We want to find the biaxial strain in the (001) plane at which BaSrCuO3 (Imm2) has a mean nearest-neighbour distance of 2.1597 Å, within 0.0004 Å. The runs are done with PBEsol, using SIESTA. It is worth stating the constraint explicitly: the only settings available for runs are -2.25, -1.5, -0.75 and 0 %.

We begin at -1.5 % and obtain 2.1626 Å. The result lies above the target, and one run alone does not tell us the direction. At -0.75 % we get 2.1597 Å. That meets the tolerance, and we can stop after two runs.